Which biaxial strain in the (0001) plane gives PtSe2 (CdI2 type) the wanted minimum optical phonon frequency

For PtSe2 (CdI2 type), we look for the biaxial strain in the (0001) plane at which the minimum optical phonon frequency equals 157.03 cm⁻¹ to within 0.70 cm⁻¹. Each run uses PBE+D3(BJ) in GPAW. We can run the calculation at -1.2, 0, +1.2 and +2.4 %, but not at any other setting.

The search begins at 0 %, which gives 159.09 cm⁻¹. This is too high, and one run does not show which way to go. A second run at +2.4 % gives 151.39 cm⁻¹.

A linear estimate from the last two runs puts the target near +0.6 %. We run at +1.2 %, the closest available setting, and obtain 155.51 cm⁻¹. Neither 0 % nor +1.2 % meets the tolerance, although the target of 157.03 cm⁻¹ lies between their results and the two settings are neighbours. The closest result is 155.51 cm⁻¹, from +1.2 %. Drawing a straight line between both results gives about +0.7 % for the target.